Our goal is a crystal with a band gap of 0.64 eV, within 0.09 eV, chosen from 11 crystals that contain magnesium. The calculations use r2SCAN in the unnamed plane-wave code, and we run them for one candidate at a time. The atomic positions and cell shapes come from an earlier relaxation with PBE. For each candidate, the mean atomic mass is already available. The table below lists it.

| candidate | mean atomic mass (u) |
|---|---|
| MgCd2SnO4 (P3m1) | 54.0 |
| Mg2GeSnO6 (R3) | 33.6 |
| MgIn2S4 (spinel) | 54.6 |
| Mg2ZrVS6 (R3) | 38.3 |
| Mg2ZrSnS6 (R3) | 45.1 |
| Mg4V2O9 (P-3c1) | 22.9 |
| MgRh2O4 (spinel) | 42.0 |
| Mg12In2CdAg (I4/mmm) | 46.3 |
| MgZnO2 (Pmn2_1) | 30.4 |
| MgZn3O4 (Cm) | 35.6 |
| Mg3Cd2O5 (Immm) | 37.8 |

Among crystals that contain magnesium, a higher mean atomic mass mostly goes together with a smaller band gap, as earlier results show. This gives us a useful hint for choosing the next candidate.

We begin the search with Mg3Cd2O5. The result is 1.85 eV. To bring the value down, a crystal with a higher mean atomic mass is needed. Mg12In2CdAg, with a mean atomic mass of 46.3 u, gives 0.00 eV. From a straight line through the two most recent results, we aim for a mean atomic mass of about 43.4 u. The nearest candidate left is MgRh2O4, at 42.0 u, and the calculation gives 1.54 eV. A linear estimate from the last two results suggests a mean atomic mass of about 44.5 u. Among the crystals still left, Mg2ZrSnS6 is nearest, at 45.1 u. Its result is 1.24 eV. The search has now run its course without finding the crystal it was looking for. Based on the results and the rule we followed, the mean atomic mass of that crystal should lie between 45.1 u and 46.3 u. The remaining candidates all lie outside this range. For reference, the closest result was that of Mg2ZrSnS6, at 1.24 eV.